# Finding the biaxial strain in the (100) plane that gives WGe2 (I4/mmm) the wanted volume per atom

This section looks for the biaxial strain in the (100) plane that brings the volume per atom of WGe2 (I4/mmm) to 15.530 Å³ within 0.006 Å³. Each run is a CHGNet 0.3.0 calculation in the chgnet package. The available settings are -0.5, 0, +0.5 and +1 %. Nothing in between can be computed.

At 0 %, our first calculation gives 15.488 Å³. We know that stretching a crystal usually gives it more volume. With the current value too low, that points towards +1 %, and the run there gives 15.567 Å³. Fitting a straight line to the last two points gives about +0.53 %. The closest setting we can use is +0.5 %, with a result of 15.527 Å³. This is within the tolerance of the target, so the search stops here.